To find the share of S replaced by P at which LaS (rock salt) has a lattice parameter a of 6.01 Å (within 0.01 Å), I did a series of PBE runs with Quantum ESPRESSO. We can run at 0, 25, 50, 75 and 100 %, but not at anything in between or beyond those.

The first run, at 100 %, gave 6.05 Å. The first run used a setting at one end of the range, and its result was too high. That leaves only the settings on one side, so I tried 50 % next, which gave 5.97 Å.

Going by a straight line through the two most recent runs, the target should lie near 75 %. I used the nearest available setting, 75 %, which gave 6.01 Å. That falls within the tolerance, so no further runs were needed.